Sb4Te3Se3 (Cm): determination of the biaxial strain in the (001) plane required for a specified density

This memo sets out a search for the biaxial strain in the (001) plane giving Sb4Te3Se3 (Cm) a density of 6.41 g/cm³ within 0.01 g/cm³, using PET-OMAD-S calculations in UPET. Calculations can only be run at the following settings: -2.25, -1.5, -0.75 and 0 %.

We began at 0 %, which gives 6.37 g/cm³. With the current result too low, the search moves to −0.75 %, because stretching a crystal usually lowers its density. The new value is 6.41 g/cm³. The result is within tolerance of the target of 6.41 g/cm³, and the search closes here.